Among 12 crystals with the rock-salt structure, we look for one with a minimum direct gap of 5.2 eV within 0.2 eV. HSE06@PBE calculations in GPAW 26.7.0 handle one candidate after the other. All structures use geometries that r2SCAN relaxed beforehand. The mean atomic mass is available in advance for every candidate and appears in the table below.

| candidate | mean atomic mass (u) |
|---|---|
| PbSe | 143.1 |
| YN | 51.5 |
| LiI | 66.9 |
| LiF | 13.0 |
| AgI | 117.4 |
| SrTe | 107.6 |
| TlCl | 119.9 |
| BaSe | 108.2 |
| ZnO | 40.7 |
| NaH | 12.0 |
| RbF | 52.2 |
| CaS | 36.1 |

In earlier results, crystals with the rock-salt structure whose mean atomic mass is higher mostly show a minimum direct gap that is smaller. The choice of candidates relies on this.

The search begins with BaSe, which gives 3.1 eV.

The result falls short of the target. We pick LiI, with a lower mean atomic mass of 66.9 u, and obtain 5.2 eV.

With this result inside the tolerance, the search is complete.